Search among films that contain hafnium for a set electron affinity

Using VASP 6.6.1 with PBEsol, candidates among 10 films that contain hafnium are calculated one by one until one has an electron affinity of 4.19 eV, within 0.09 eV. Each candidate already has a calculated band gap. These are:

```
candidate           crystal structure                     film  band gap (eV)
La2MgHfSeO5(11-20)                  –  11 Å, Se at the surface           2.69
HfGeO4(010)                      Cmmm                    6.6 Å           2.08
HfTiSeO3(001)                       –   7 Å, Se at the surface           1.33
HfWO4(100)                       P2_1                    9.8 Å           0.31
HfNF(110)                half-Heusler                   12.7 Å           3.17
HfO2(100)                      Pca2_1                   10.4 Å           4.12
BaLaHfBiO6(001)                     –   9 Å, Bi at the surface           2.82
ZrHfS4(010)                    P2_1/m                    3.8 Å           1.76
HfSe2(001)                     P2_1/c                   12.9 Å           0.90
ZrHfO4(010)                      Pmmn                    7.1 Å           3.48
```

Guide for the choice: in earlier results for films that contain hafnium, a larger band gap mostly comes with a smaller electron affinity.

First candidate: HfGeO4(010), with an electron affinity of 5.45 eV. The result is above target. Next comes ZrHfO4(010), whose band gap is larger at 3.48 eV, and it gives 2.37 eV. A straight line through the last two results puts the target at a band gap of about 2.65 eV. Nearest among those left is La2MgHfSeO5(11-20) (2.69 eV), which gives 4.14 eV. That matches. Search done after three runs.